## Which of the crystals of space group P3m1 that contain phosphorus has the required elastic constant C44

This search goes through 11 crystals of space group P3m1 that contain phosphorus one at a time, calculating the elastic constant C44 with GFN1-xTB in tblite, until one reaches 21.0 GPa within 0.5 GPa.

Previous calculations provide the mean nearest-neighbour distance for every candidate, listed below.

| candidate | mean nearest-neighbour distance (Å) |
|---|---|
| Al3BAs2P2 | 2.26 |
| Al2InP3 | 2.42 |
| Al2InAsP4 | 2.42 |
| In3AsP2 | 2.59 |
| Al5InP6 | 2.41 |
| Ga3AsP2 | 2.45 |
| AlIn3P4 | 2.51 |
| Al6SbP5 | 2.40 |
| AlGa2In3P6 | 2.48 |
| Al3AsP2 | 2.39 |
| Ga5In3P8 | 2.46 |

Among earlier results for crystals of space group P3m1 that contain phosphorus, those with a larger mean nearest-neighbour distance mostly have a lower elastic constant C44, which guides the choice here.

1. We began with Ga5In3P8, which gives 26.9 GPa.
2. Too high. A larger mean nearest-neighbour distance should help, so AlIn3P4 (2.51 Å) comes next, giving 21.1 GPa.

That identifies the crystal sought, and no further candidates are needed.